To find out which number of layers gives MoSe2 (P6_3/mmc) an electron affinity of 3.80 eV, within 0.02 eV, we carry out a series of WC calculations in GPAW. Before these calculations, all structures were relaxed with PBE+D3(BJ). Calculations are available only at the following settings: 1, 2, 3 and 5 layers.

We begin at 5 layers and obtain 4.19 eV. Starting at the limit of the range, the first run gave too high a value. The remaining settings all lie on one side of it. Of these, 2 layers comes next. Its run gives 4.03 eV. The last step went the right way but not far enough, so we go on to 1 layer, which gives 3.80 eV. The result lies within the tolerance of the target value, so no further runs are needed.